The task is to find, among 12 germanium-doped crystals that contain oxygen, a crystal whose substitution energy is -0.893 eV within 0.200 eV. Calculations with r2SCAN in VASP treat one candidate after another. The candidates and their changes in volume per atom, as found in earlier calculations, are these:

```
candidate  crystal structure                      defect  change in volume (%)
KAlSiO4                 P31c  Ge-doped, cell of 42 atoms                   1.1
BPO4                     I-4  Ge-doped, cell of 30 atoms                   9.6
Li2SiO3               Cmc2_1  Ge-doped, cell of 36 atoms                   1.4
Pb3O4                   Pbam  Ge-doped, cell of 28 atoms                  -0.1
ScTaSi2O8              I-4m2  Ge-doped, cell of 36 atoms                   1.4
ScAl2GaO6                 R3  Ge-doped, cell of 40 atoms                   2.1
InSnO4                 I-4m2  Ge-doped, cell of 30 atoms                  -2.5
SrSiO3      cubic perovskite  Ge-doped, cell of 40 atoms                   1.5
GaInCu2O4              P-3m1  Ge-doped, cell of 32 atoms                   1.2
Sr4As2O               I4/mmm  Ge-doped, cell of 35 atoms                   0.4
La2O3                  P-3m1  Ge-doped, cell of 30 atoms                   5.0
SrBi2O6                P-31m  Ge-doped, cell of 27 atoms                  -3.4
```

Within germanium-doped crystals that contain oxygen, earlier results link a larger change in volume per atom to a higher substitution energy in most cases. This points the search to the next candidate.

1. First comes Ge-doped Sr4As2O, whose substitution energy is 2.436 eV.
2. Since the value exceeds the target, Ge-doped SrBi2O6 follows, with a smaller change in volume per atom of -3.4 %. It yields -0.839 eV.

This crystal is therefore the one sought, and the search ends after two runs.